Target: a band gap of 5.5 eV, within 0.1 eV, among 9 crystals with the cubic perovskite structure. Each candidate is calculated separately with B3LYP in the unnamed code. Known mean atomic mass for all candidates:

| candidate | mean atomic mass (u) |
|---|---|
| CsPbBr3 | 116 |
| CsCdCl3 | 70 |
| BaZrO3 | 55 |
| TlCdF3 | 75 |
| CsCaF3 | 46 |
| RbZnF3 | 42 |
| CsPbCl3 | 89 |
| CsCdF3 | 60 |
| BaSnO3 | 61 |

Guide for the choice: in earlier results for crystals with the cubic perovskite structure, those with a higher mean atomic mass mostly have a smaller band gap. Starting with BaSnO3, the calculated band gap is 2.9 eV. The result is below the target, so the next candidate should have a lower mean atomic mass. RbZnF3 has 42 u and comes out at 6.5 eV. A linear estimate from the two most recent results suggests a mean atomic mass of approximately 47 u. The nearest remaining candidate is CsCaF3, with 46 u, which yields 9.3 eV. With CsCaF3, the result moved off target despite its mean atomic mass. The search goes on. We need to come down, so we try a higher mean atomic mass: CsCdF3 at 60 u, which gives 5.5 eV. That is the one. Finished after four runs.